Calculations with PBEsol in GPAW, one candidate at a time, should find which of 8 single layers has an ionisation energy of 6.852 eV within 0.080 eV.

We know the band gap of each candidate from earlier calculations, and the table shows these values.

```
candidate    band gap (eV)
InClO                 2.75
In2Sb2Te3S3           0.22
BiOF                  3.74
Ga2In4TeSe5           1.13
ZnTe                  0.89
PbClF                 3.33
CuCl                  1.37
ZrTi2S6               0.21
```

Earlier results for single layers show that those with a larger band gap mostly have a higher ionisation energy, and this guides the choice of the next candidate.

For ZnTe, the first candidate, the calculated ionisation energy is 5.094 eV.

A larger band gap should raise the value, so we try BiOF (3.74 eV) and find 6.858 eV.

So the search ends here, with the crystal it looks for.